The mean nearest-neighbour distance of AlGa3In4N8 (P3m1) should reach 2.0233 Å within 0.0007 Å. The biaxial strain in the (11-20) plane is varied to find the point. Method: MACE-MPA-0, program: MACE. Calculations can be done for -1.5, -1, -0.5 and 0 % and for no other settings.

The first run is at 0 %. It gives 2.0332 Å. The value so far is too high. It is known that stretching a crystal usually moves its atoms apart. So the next setting is -1 %. It gives 2.0234 Å. This is close enough. The search is complete after two runs.